Identifying, among crystals of space group R3, a crystal of given formation energy

Among 13 crystals of space group R3, one with a formation energy of −2.5809 eV/atom to within 0.1000 eV/atom is sought. Candidates are calculated one after another, using MACE-MPA-0 in MACE.

The mean nearest-neighbour distance of each candidate is known from earlier calculations and is listed below.

```
candidate,mean nearest-neighbour distance (Å)
Pt4SbP7,2.305
LiTaNbHO6,1.769
Hf2ZnCuO6,2.053
Ta3Co2WMo3,2.669
Li2TaAsO6,1.906
NiPd3Si4,2.427
RhIr3Sb4Se4,2.582
ScAl3O6,1.898
Fe3MoGe4,2.385
LaYSc2O6,2.163
LaSc2GaO6,2.065
Al3Pt4Ge,2.586
ScGaBi2O6,2.071
```

Among crystals of space group R3, a larger mean nearest-neighbour distance has in earlier results mostly gone with a higher formation energy, and the choice is made accordingly.

The search begins with ScAl3O6, which gives −3.2505 eV/atom.

This is below the target, so a crystal with a larger mean nearest-neighbour distance is taken next: Hf2ZnCuO6, with a mean nearest-neighbour distance of 2.053 Å. It gives −2.5290 eV/atom.

The value is within the tolerance of the target, so this is the crystal that was looked for, and two runs were needed.